To find the biaxial strain in the (0001) plane at which Ti2Ta3WN6 (P3) has a mean nearest-neighbour distance of 2.079 Å, within 0.002 Å, a series of CHGNet 0.3.0 calculations was run in the chgnet package. Runs can be performed at -1.2, 0, +1.2 and +2.4 %, and at no settings in between.

We start at 0 %, where the calculation yields 2.057 Å.

At this point the result is too low. It is known that stretching a crystal usually moves its atoms apart. This points the search toward +2.4 %, where the value is 2.079 Å. This meets the target of 2.079 Å within the tolerance, so the search stops after two runs.